### Setting the band gap of InP (zinc blende): a search over shear strain between [110] and [001]

At which shear strain between [110] and [001] does the band gap of InP (zinc blende) reach 0.31 eV, within 0.01 eV? This is answered with PBE calculations in CP2K. Runs are available only at 0, +1.2, +2.4 and +3.6 %.

At 0 % the result is 0.38 eV.

Run one sat at the edge of the available settings and came out too high. With one side left to search, +1.2 % is next. Result: 0.34 eV.

The last two runs, joined by a straight line, put the target near +2.1 %. The run at +2.4 %, the closest setting available, gives 0.30 eV.

This meets the target of 0.31 eV within tolerance, so no further runs are needed.